The question here is at which thickness of a film with (001) faces the mean nearest-neighbour distance of V2Cl (C222) reaches 2.391 Å, within 0.001 Å. I answered it with PBE calculations in GPAW. I should say that runs are possible at 5.7, 11.5, 17.2 and 23 Å and at nothing in between.

The first run was at 23 Å, with a result of 2.400 Å.

The first run was at one end of the available settings, and its result came out too high. That leaves only the settings on one side, so the next run used 11.5 Å, which gives 2.391 Å.

That meets the target within the tolerance, so there was no need to go further. In all, the search used two runs.